Which of 12 point defects in crystals that contain vanadium has a change in volume per atom of 14.39 %, within 0.10 %? I calculate the change in volume per atom with r2SCAN+SOC in the unnamed code, one candidate at a time.

I list below the known distance to the site's neighbours of the candidates, as obtained in earlier calculations.

```json
[
  {"candidate": "VRu", "crystal structure": "CsCl type", "defect": "Nb-doped, cell of 32 atoms", "mean distance to neighbours (Å)": 2.7006},
  {"candidate": "VAl3", "crystal structure": "I4/mmm", "defect": "20% Ta", "mean distance to neighbours (Å)": 2.7801},
  {"candidate": "V3Ge", "crystal structure": "Pm-3n", "defect": "As-doped, cell of 32 atoms", "mean distance to neighbours (Å)": 2.6391},
  {"candidate": "VIr", "crystal structure": "P4/mmm", "defect": "Pt-doped, cell of 32 atoms", "mean distance to neighbours (Å)": 2.7114},
  {"candidate": "ZrV2", "crystal structure": "cubic Laves", "defect": "12.5% Hf", "mean distance to neighbours (Å)": 3.0437},
  {"candidate": "TaV2", "crystal structure": "cubic Laves", "defect": "W-doped, cell of 24 atoms", "mean distance to neighbours (Å)": 2.9544},
  {"candidate": "V3Si", "crystal structure": "Pm-3n", "defect": "Ga-doped, cell of 32 atoms", "mean distance to neighbours (Å)": 2.6669},
  {"candidate": "VCo2WSi2", "crystal structure": "Pmc2_1", "defect": "25% Ni", "mean distance to neighbours (Å)": 2.5838},
  {"candidate": "VIr3", "crystal structure": "Cu3Au type", "defect": "W-doped, cell of 32 atoms", "mean distance to neighbours (Å)": 2.7106},
  {"candidate": "VAg3Te4", "crystal structure": "P-43m", "defect": "6.25% Bi", "mean distance to neighbours (Å)": 2.7801},
  {"candidate": "BiVO4", "crystal structure": "I4_1/a", "defect": "P-doped, cell of 24 atoms", "mean distance to neighbours (Å)": 2.5359},
  {"candidate": "VSiC2", "crystal structure": "P3m1", "defect": "25% Bi", "mean distance to neighbours (Å)": 2.4392}
]
```

Earlier results for point defects in crystals that contain vanadium show that those with a larger distance to the site's neighbours mostly have a smaller value of change in volume per atom. I use this to choose the next candidate. The first candidate is W-doped TaV2, with a change in volume per atom of -0.73 %. The result is below the target. Next is P-doped BiVO4, with a smaller distance to the site's neighbours of 2.5359 Å, which gives 3.43 %. Too low, so I move to a smaller distance to the site's neighbours and pick VSiC2 with 25% Bi (2.4392 Å). The result is 14.45 %. This is the crystal I was looking for, so the search ends here.